### Finding the biaxial strain in the (100) plane that gives NiPdPt2Si4 (Pm) a chosen mean nearest-neighbour distance

At which biaxial strain in the (100) plane does the mean nearest-neighbour distance of NiPdPt2Si4 (Pm) reach 2.4114 Å, within 0.0020 Å? This section answers the question with PBE calculations in VASP. The runs can only be made at the following settings: -2.4, -1.2, 0, +1.2 and +2.4 %.

A first calculation at −2.4 % yields 2.3747 Å. At this point the value is too low. It is known that stretching a crystal usually moves its atoms apart, so the search moves to 0 %. The result there is 2.3936 Å.

A linear estimate from the last two runs puts the target near +2.3 %. The nearest setting we can use is +2.4 %. It gives 2.4111 Å. This is within the tolerance, so the search ends after three runs.